## A search of crystals of three elements for a given elastic constant C44

Problem: find one of 16 crystals of three elements with an elastic constant C44 of 248 GPa, allowing 9 GPa. Calculations use HSEsol in the unnamed code, one candidate at a time.

Values of volume per atom for the candidates, known from earlier calculations, are given in the table.

| candidate | volume per atom (Å³) |
|---|---|
| Y3MgN (Pm-3m) | 22.7 |
| SrNiF6 (R-3m) | 11.8 |
| NiPd2Sn (P4/mmm) | 14.4 |
| ZrTaC2 (P-3m1) | 11.7 |
| Y3ZnN (Pm-3m) | 21.2 |
| SrNiCl6 (R-3m) | 24.2 |
| Ta6AlNi (Pm-3) | 16.4 |
| InCuSn (half-Heusler) | 20.9 |
| MgScCu2 (Heusler) | 15.9 |
| HfZn3Al3 (R-3m) | 17.8 |
| SrNiBr6 (R-3m) | 29.5 |
| Ti3Co2Cu (P4/mmm) | 12.9 |
| Y3CuN (Pm-3m) | 20.8 |
| ZrNbC2 (P-3m1) | 11.7 |
| Y3CdN (Pm-3m) | 21.9 |
| Fe2PtSn (F-43m) | 14.8 |

The choice is guided by a trend seen in earlier results for crystals of three elements: a larger volume per atom mostly comes with a lower elastic constant C44.

For Y3ZnN, the first candidate, the calculation gives 67 GPa. This is too low, so a crystal with a smaller volume per atom is tried next: ZrTaC2, whose volume per atom is 11.7 Å³. It gives 249 GPa. This is the required crystal. The search took two runs.